Which of 15 crystals that contain tantalum has a Debye temperature of 396 K, within 10 K? To find out, the Debye temperature is calculated with MACE-MPA-0 in MACE 0.3.16 for one candidate at a time. For each candidate, the volume per atom is already known from earlier calculations, and we list it below.

| candidate | volume per atom (Å³) |
|---|---|
| TaNb2CN2 (P-3m1) | 11.1 |
| TaAg2SbO6 (R-3) | 12.5 |
| TaRhWMo (F-43m) | 15.9 |
| HfTaNi6 (P-6m2) | 12.6 |
| Na3TaH6O7 (R3) | 10.4 |
| TiTaNb2Co8 (R3m) | 12.7 |
| Ta3NbO8 (C2/m) | 12.1 |
| Ta5WN6 (C2/m) | 10.7 |
| TiTaCo5Ru (Pmm2) | 12.4 |
| TaMo (Cmmm) | 16.8 |
| NaSrTa2O6 (Cmmm) | 13.0 |
| Ta2NbW3 (Cmm2) | 17.2 |
| HfTaPb2O6 (Fm-3m) | 14.0 |
| Ta3Nb5N8 (P-6m2) | 10.9 |
| TaNbN2 (Amm2) | 10.9 |

To guide the choice, we rely on earlier results for crystals that contain tantalum: in these, a larger volume per atom is mostly found together with a lower Debye temperature.

The search opens with Ta5WN6, which gives 489 K.

To bring the value down, the next candidate is TiTaNb2Co8, with a larger volume per atom, namely 12.7 Å³. Its result is 393 K.

With this value inside the tolerance, the search is complete after two runs, and this crystal is the one sought.